Calculations with VASP at the PBEsol level are employed to determine the pressure at which the lattice parameter a of Zr (hcp) equals 3.14 Å within 0.01 Å. In practice this question can only be addressed at 0, 2, 4 and 8 GPa, since these are the only settings at which runs are possible.

The first run, at 0 GPa, gives 3.18 Å. The result so far was too high, and since pressure usually shortens the lattice parameters, the next run used 4 GPa, which gave 3.14 Å. Since this meets the target of 3.14 Å within the tolerance, the search ended here, having required two runs in all.